This part of the data set records a search for the biaxial strain in the (111) plane that brings the mean nearest-neighbour distance of GaP (zinc blende) to 2.333 Å, to within 0.001 Å, using calculations with PET-OMAD-S in UPET 0.3.1. Because runs are possible only at -1.5, 0, +1.5 and +3 %, any setting outside this list lies beyond what the data set can address.

At +3 %, the starting point, the calculation yields 2.359 Å. The result up to here was too high. Given that stretching a crystal usually moves its atoms apart, the appropriate next setting was 0 %, and it gave 2.355 Å. Since the last change helped but did not go far enough, the next calculation is placed at -1.5 %, beyond the previous setting. It gives 2.333 Å. The run at -1.5 % gives 2.333 Å, which meets the target of 2.333 Å. In all, three runs were needed.